Determination of the thickness of a film with (100) faces at which Ag2S3 (Fdd2) attains a prescribed ionisation energy

The aim is to find the thickness of a film with (100) faces that brings the ionisation energy of Ag2S3 (Fdd2) to 5.426 eV, within 0.010 eV. This is done by a sequence of calculations with WC in GPAW. Relaxation of the crystal structures had been carried out with r2SCAN before the present calculations were made. The settings open to calculation are restricted to 6, 9, 12 and 15 Å.

The search is begun at 9 Å, where 5.511 eV is obtained. The result lies above the target, and one run does not indicate the direction of change. A second run is therefore made at 12 Å, giving 5.424 eV. Since this falls within the tolerance, the search is complete, two runs having been made.